# A crystal with a chosen electron affinity among films that contain tellurium

Using LDA in PySCF 2.15.1, the electron affinity was calculated for one candidate at a time, to find which of 14 films that contain tellurium reaches 4.362 eV, within 0.030 eV. The geometries used here come from an earlier relaxation with PBEsol, not with the method that produced the tabulated values.

The band gap of each candidate is known from earlier calculations and listed below.

| candidate | crystal structure | film | band gap (eV) |
|---|---|---|---|
| Hg2Pb3Te5(11-20) | – | 11 Å, Hg at the surface | 0.2 |
| Hg2TeSe(110) | – | 9 Å, Te at the surface | 0.5 |
| LaSbTe(101) | P4/nmm | 7.9 Å | 0.3 |
| CdHgTeS(11-20) | R3m | 8.7 Å | 0.9 |
| Ge2SnTe2Se(010) | Cm | 8.3 Å | 0.3 |
| ZnSnTeC(11-20) | R3m | 3.8 Å | 0.7 |
| PbTe(001) | rock salt | 9.7 Å | 0.8 |
| Li2Te(111) | antifluorite | 3.7 Å | 3.2 |
| Pb2TeS(110) | P4/mmm | 12.6 Å | 0.5 |
| GeSn4Te2S3(010) | R3m | 8.3 Å | 0.7 |
| Sn3Te2S(10-10) | P-3m1 | 7.5 Å | 0.4 |
| CdTe(10-10) | wurtzite | 15.9 Å | 1.1 |
| SnPb4Te4Se(11-20) | R3m | 9.1 Å | 0.7 |
| Ge2Sb2Te5(010) | Cm | 6.0 Å | 0.5 |

Earlier results for films that contain tellurium show that those with a larger band gap mostly have a smaller electron affinity. This guides the choice of the next candidate.

1. Starting with ZnSnTeC(11-20), the calculated electron affinity is 4.599 eV.
2. Since the value is too high, the next candidate should have a larger band gap. That is CdHgTeS(11-20), at 0.9 eV, and it yields 4.530 eV.
3. Drawing a straight line through the two most recent results gives a band gap of roughly 1.4 eV. Among those left, CdTe(10-10) (1.1 eV) is nearest, and its result is 3.999 eV.

The search ends without a crystal to report. Its rule and the results so far say the band gap should lie between 0.9 eV and 1.1 eV, yet every candidate left untried falls outside that range. The nearest result was 4.530 eV, for CdHgTeS(11-20). The target had been 4.362 eV, and three runs were made in total.